The question considered is which pressure brings the volume per atom of GaAlAs2 (R3m) to 22.08 Å³, with a tolerance of 0.30 Å³. It is answered by r2SCAN calculations in the unnamed plane-wave code. The search is restricted to the computed settings, namely 0, 3, 30, 50 and 75 GPa.

The run at 0 GPa, the first of the series, gives 22.81 Å³. As pressure lowers the volume per atom, and the value obtained so far was too high, the search continued with 3 GPa. The result was 21.98 Å³. The result is close enough to 22.08 Å³, so no further runs are needed. The search took two runs.